The search covers 12 crystals that contain oxygen and looks for a Young's modulus of 274 GPa within 5 GPa. Each candidate is calculated in turn with HSE06 in the unnamed plane-wave code. Each candidate's volume per atom, as obtained in earlier calculations, is given here.

\begin{tabular}{lr}
\hline
candidate & volume per atom (Å³) \\
\hline
Sr4CaO5 (I4/m) & 16.5 \\
Sr6SiGeO2 (P4/mmm) & 25.6 \\
Sr4MnCuO6 (C2/m) & 15.0 \\
Sc3CuO (Pm-3m) & 16.3 \\
BaCaAlRuO6 (F-43m) & 11.5 \\
CaPbO3 (R-3) & 14.4 \\
BaO (NiAs type) & 20.4 \\
CuBiO2 (R-3m) & 17.2 \\
CdSnO3 (R3c) & 12.3 \\
Mg2Sc6O (Fm-3m) & 21.0 \\
MgTa2O6 (C2/m) & 12.4 \\
SrMnSO6 (P312) & 11.6 \\
\hline
\end{tabular}

Earlier results for crystals that contain oxygen indicate that those with a larger volume per atom mostly have a lower Young's modulus, and the search uses this. Run 1: CaPbO3, giving 133 GPa. To raise the result, BaCaAlRuO6 is tried, with a smaller volume per atom of 11.5 Å³. It gives 274 GPa. BaCaAlRuO6 meets the target with 274 GPa.